Which of these 10 sheets that contain selenium has an electron affinity of 4.290 eV, within 0.070 eV? We find out by calculating one candidate after another with PBE in GPAW. The crystal structures were relaxed beforehand with rev-vdW-DF2, a different method from the one used here.

The table lists the band gap of every candidate, taken from earlier calculations.

| candidate | form | band gap (eV) |
|---|---|---|
| SnSe | 3 layers | 0.8 |
| ZrSn2Se6 | 2 layers | 0.2 |
| PtSnP2Se6 | 2 layers | 0.8 |
| WSe2 | turned 180°, Se over a hollow | 1.5 |
| GaSe | single layer | 2.0 |
| ZrSe2 | 3 layers | 0.2 |
| MoSe2 | 3 layers | 1.0 |
| B2SeC | 3 layers | 0.2 |
| Sb4Te3Se3 | single layer | 0.7 |
| Ge2SeS | 4 layers | 1.1 |

Earlier results for sheets that contain selenium show that those with a larger band gap mostly have a smaller electron affinity. That guides the choice here.

Starting with WSe2, we get an electron affinity of 3.534 eV. Since that is too low, we pick a crystal with a smaller band gap, namely SnSe at 0.8 eV. It gives 3.518 eV. That is further off, although the band gap of SnSe pointed the other way. So the band gap is only a guide. The search continues. Since that is too low, we pick a crystal with a smaller band gap, namely ZrSn2Se6 at 0.2 eV. It gives 5.540 eV. On a straight line through the last two points, the target needs a band gap of roughly 0.6 eV. Nearest among those left: Sb4Te3Se3, at 0.7 eV. It gives 4.294 eV. This is the crystal that was sought, with a value matching 4.290 eV.